I looked among 11 crystals that contain phosphorus for a minimum direct gap of 0.8 eV, within 0.1 eV. The minimum direct gap was calculated for one candidate after another, with r2SCAN+rVV10 in the unnamed plane-wave code. Below, each candidate is listed with its known mean atomic mass.

```
candidate         mean atomic mass (u)
GaAlP2 (P-4m2)                    39.7
AgPN2 (I-42d)                     41.7
AlGa2As2P (Pm)                    57.9
Ga3As2P (I-4m2)                   65.0
AgBiPCl (Pmn2_1)                  95.8
SiPS3 (Pc)                        31.0
GaInP2 (P3m1)                     61.6
Al3GaInP5 (R3m)                   42.0
GaB2PN2 (Amm2)                    25.1
Li3PS4 (I-42m)                    22.5
Al3As2P (P3m1)                    43.6
```

I relied on a trend seen in earlier results for crystals that contain phosphorus: where the mean atomic mass is higher, the minimum direct gap mostly falls. For the first candidate, Al3GaInP5, the minimum direct gap is 1.7 eV. Since the result is too high, the next candidate has a higher mean atomic mass. I chose GaInP2 (61.6 u), which gives 1.1 eV. A straight line through the last two results puts the target at a mean atomic mass of about 71.4 u. Of the remaining candidates, Ga3As2P comes nearest, at 65.0 u. It gives 1.4 eV. The rule of thumb failed for Ga3As2P, whose result moved away from the target. The mean atomic mass is not the only factor, so I went on with the search. Since the result is too high, the next candidate has a higher mean atomic mass. I chose AgBiPCl (95.8 u), which gives 0.8 eV. This is the crystal sought, with a value that matches 0.8 eV within the tolerance.